Calculations with WC in FLEUR were used to find which of 9 crystals that contain indium has a minimum direct gap of 0.8 eV, within 0.1 eV. We calculated one candidate at a time. The calculations used structures that had previously been relaxed with PBEsol.

The candidates and their known mean atomic mass are listed below.

| candidate | structure | mean atomic mass (u) |
|---|---|---|
| InAlSb2 | P-4m2 | 96.33 |
| LuSc2InN4 | P2/m | 54.47 |
| Sc4InN5 | I4/m | 36.47 |
| Sc2AlInN4 | Cm | 35.97 |
| InP | wurtzite | 72.90 |
| ScInO3 | R3 | 41.55 |
| Sc2AlInN4 | P2/m | 35.97 |
| YAl2InN4 | C2/m | 39.21 |
| ScAlIn2O6 | R3 | 39.76 |

In earlier results for crystals that contain indium, crystals whose mean atomic mass is higher mostly have a smaller minimum direct gap. We rely on this trend when selecting candidates.

1. InAlSb2 was calculated first and gave a minimum direct gap of 0.5 eV.
2. The last result fell short of the target. We therefore moved to a lower mean atomic mass and calculated LuSc2InN4 (54.47 u), obtaining 0.6 eV.
3. Since the value was below the target, we chose a crystal with a lower mean atomic mass. The choice was ScInO3, at 41.55 u, which gave 3.1 eV.

The search ended without a match. Given the results so far and the rule that guided the search, the wanted crystal should have a mean atomic mass between 41.55 u and 54.47 u. None of the untried candidates falls within this interval. The closest result was that of LuSc2InN4, at 0.6 eV.